I look among 11 crystals of space group Immm that contain oxygen for one with a quasiparticle mass enhancement of 1.216, within 0.080. Each candidate is calculated separately with PBEsol+DMFT in w2dynamics 1.1.5 on the bands of Quantum ESPRESSO 7.5. Before these calculations, I relaxed the crystal structures with a different method, r2SCAN. The DMFT results are for the paramagnetic state at 600 K. The table below lists the maximum lasting d-shell moment of each candidate, taken from earlier calculations.

```
candidate  max. lasting moment of a d shell (μB)
Ba2CuO3                                    0.041
MoPb3O8                                    0.101
Sr2CuS2O                                   0.014
Sr2CuSO2                                   0.021
Ir3RuO8                                    0.296
BaSrCu6O8                                  0.460
Sr2CuO3                                    0.140
Mo3PbO8                                    0.839
Mg2NbO3                                    1.050
CuPb2O3                                    0.075
IrRu3O8                                    0.956
```

To pick candidates, I rely on what earlier results show for crystals of space group Immm that contain oxygen: those with a larger maximum lasting d-shell moment mostly have a larger quasiparticle mass enhancement. I start with BaSrCu6O8. The calculation gives 3.237. This is too high, so I take a crystal with a smaller maximum lasting d-shell moment next: Sr2CuS2O, whose maximum lasting d-shell moment is 0.014 μB. It gives 1.004. The last two results, joined by a straight line, point to a maximum lasting d-shell moment of about 0.056 μB. I pick Ba2CuO3, the nearest remaining candidate with 0.041 μB, which gives 1.181. That fits 1.216 within the tolerance, and the search ends after three runs.